Sought: the strain along [0001] under uniaxial stress that brings the density of CrW3MoN5 (P3m1) to 13.177 g/cm³, within 0.006 g/cm³. Each run uses PBEsol in VASP. The available settings are -1, -0.5, 0, +0.5 and +1 %. No other setting can be run.

At 0 %, the first calculation gives 13.208 g/cm³.

It is known that stretching a crystal usually lowers its density. Because the current value is too high, the next run used +0.5 % and obtained 13.175 g/cm³.

This is within the tolerance. The search is complete after two runs.

Exactly 13.177 g/cm³ would fall near +0.470 %, interpolated from the runs.